The question here is at which share of C replaced by Si the volume per atom of C (diamond) reaches 10.82 Å³, within 0.70 Å³. We answer it with PBEsol calculations in Quantum ESPRESSO 7.5. The calculations are restricted to the following settings: 0, 25, 50, 75 and 100 %.

The first run, at 100 %, gives 20.04 Å³. With the first run at the extreme setting and its value too high, there is no room to move outward. The search proceeds with 75 % and obtains 14.54 Å³. Drawing a straight line through the two most recent points gives roughly 58 % for the target. The closest setting we can use is 50 %, and it yields 10.33 Å³. The search is therefore complete after three runs.